The goal here is to find the pressure at which Mn3FeGe4 (R3) has a density of 8.072 g/cm³, within 0.010 g/cm³. We answer this with PBE, using GPAW. The set of allowed settings is limited to 0, 2, 4 and 6 GPa.

The first run, at 0 GPa, gives 7.973 g/cm³.

To correct a value that is too low, we use the fact that pressure raises the density. This leads to 2 GPa, and the run gives 8.077 g/cm³.

This meets the tolerance, and the search finishes.